Here is the search for a Debye temperature of 698.73 K, within 20.00 K, among 15 crystals of three elements. Each candidate was calculated in turn with PET-OMAD-S in UPET. Each candidate's mean atomic mass was known in advance:

```
candidate  structure  mean atomic mass (u)
K3NaI4         Pm-3m                    81
Si3GeC2         C222                    30
GaIn4As5         R3m                    90
In2SbAs          R3m                   107
Hf3NbB8       P6/mmm                    60
ZrGeO4          Cmmm                    38
TiAlPd2      Heusler                    72
LiRhO2          R-3m                    35
SiSn3O8         Immm                    43
Ga4AsP3        P-4m2                    56
Al2Cu5Ag        R-3m                    60
Cd2SeS        Pmn2_1                    84
TiNb2Ru3      P4/mmm                    89
InAlN2            Cm                    42
Mg3ScB8       P6/mmm                    17
```

The guide here was a trend from earlier results for crystals of three elements, in which a higher mean atomic mass mostly comes with a lower Debye temperature.

I started with Ga4AsP3, which gave 374.58 K. With the result too low, Mg3ScB8 came next because of its lower mean atomic mass (17 u). It gave 1052.21 K. A straight line through the last two results puts the target at a mean atomic mass of about 37 u. Of the candidates left, ZrGeO4 comes nearest (38 u), and it gave 635.15 K. Going by a straight line through the last two results, a mean atomic mass of about 35 u should hit the target. That made LiRhO2, with 35 u, the next choice, and it gave 437.52 K. With LiRhO2, the value went the wrong way despite the rule of thumb. The mean atomic mass evidently isn't the whole story. Since the result was too low, I moved to a crystal with a lower mean atomic mass, Si3GeC2 (30 u), and got 712.39 K. Since this is within the tolerance, this crystal is the answer, found after five runs.